A search over the share of C replaced by Ge for the transverse speed of sound of C (diamond)

The target is a transverse speed of sound of 2.82 km/s for C (diamond), with a tolerance of 0.40 km/s, and the setting to be varied is the share of C replaced by Ge. The calculations are done with GFN1-xTB in tblite. Only the settings 0, 25, 62.5 and 100 % are available for the runs.

The initial run is made at 0 % and gives 11.91 km/s. The search began at one of the two extreme settings, and the value obtained there was too high. This leaves only the settings on a single side as options, and 25 % was run next. It gave 6.20 km/s. The direction of the last step was right, but its size was not sufficient. At 62.5 %, further along, the calculation gives 3.57 km/s.

The change was in the right direction, though too small, and the setting is therefore taken further, to 100 %. The result is 2.58 km/s. This result lies close enough to the target, so no further runs are needed. If the results are interpolated, the setting for exactly 2.82 km/s comes out at roughly 90.9 %.